The aim was to identify the biaxial strain in the (001) plane at which NbWO4 (Cmmm) has a volume per atom of 11.77 Å³, within 0.02 Å³. To this end, PBE calculations were carried out with the unnamed code. Runs can be performed only at the settings 0, +1, +2 and +3 %, and no intermediate values are accessible.

A value of 11.63 Å³ resulted from the initial run at 0 %. The value obtained so far was too low. Since stretching a crystal usually gives it more volume, the search moved to +1 %, which gave 11.77 Å³. Agreement within the tolerance was thereby reached after two runs, and the search was ended.